Searching among crystals of three elements for a target bulk modulus

The aim here is to identify, among 8 crystals of three elements, a crystal whose bulk modulus equals 209.9 GPa within 0.4 GPa. Candidates are calculated one after another with GFN1-xTB in tblite.

Earlier calculations provide the mean nearest-neighbour distance for every candidate, as given in the following table.

```
candidate	mean nearest-neighbour distance (Å)
TaW3S8 (Pmm2)	2.413
Si5PbN8 (R-3m)	1.874
AlGa2As3 (Pm)	2.449
Al6As5P (Cm)	2.392
Al2GaAs3 (P3m1)	2.429
Al5SbP4 (I-4)	2.395
Si4GeSn3 (Pm)	2.456
WSeS (P-6m2)	2.467
```

Among crystals of three elements, a larger mean nearest-neighbour distance has in earlier results mostly gone together with a lower bulk modulus. The search draws on this tendency.

For Al5SbP4, the first candidate, the calculation yields 68.4 GPa.

The result lies below the target. A candidate with a smaller mean nearest-neighbour distance is therefore selected, namely Si5PbN8, at 1.874 Å, and its calculation yields 209.7 GPa.

This crystal thus satisfies the criterion, and the search ends here.